Screening crystals that contain germanium for a desired effective electron mass

Calculations with PBE in CP2K are made for one candidate after another, to find which of 16 crystals that contain germanium has an effective electron mass of 0.53 mₑ within 0.02 mₑ. The crystal structures had been relaxed beforehand with a different method, PBEsol. The table below lists the band gap for each candidate, taken from earlier calculations.

| candidate | structure | band gap (eV) |
|---|---|---|
| HfSiGe4Sn2O16 | P1 | 3.06 |
| ZrSi4GeN8 | Pm | 2.54 |
| SiGeO4 | Pc | 4.19 |
| Ge2SiN4 | Pm | 3.03 |
| Cs2GePbI2Br4 | I4/mmm | 0.62 |
| TiGeO4 | P-4m2 | 1.98 |
| ScTaGe2O6 | Fm-3m | 1.66 |
| Si4GePbN8 | Pm | 1.76 |
| GeSn5N8 | F-43m | 0.41 |
| GePN3 | Amm2 | 0.76 |
| ZrHfGe2O8 | Pmm2 | 1.13 |
| BaGeP2O8 | C2/m | 4.35 |
| MnAg2GeS4 | I-42m | 0.45 |
| HfSiGeN4 | Pm | 2.01 |
| Sr2Ca2SiGe | Pmn2_1 | 0.39 |
| MgGeN2 | Pna2_1 | 2.86 |

Within crystals that contain germanium, earlier data show that crystals with a larger band gap mostly also have a larger effective electron mass. This is used to direct the search.

The calculation for Sr2Ca2SiGe, the first candidate, gives an effective electron mass of 0.19 mₑ. The result falls short of the target, so the search turns to a larger band gap. With ZrSi4GeN8, whose band gap is 2.54 eV, the value is 0.73 mₑ. A linear estimate places the target at a band gap of about 1.74 eV. Among the remaining candidates, Si4GePbN8 is nearest with 1.76 eV, and its result is 0.54 mₑ. This crystal fulfils the requirement. No further candidates are examined.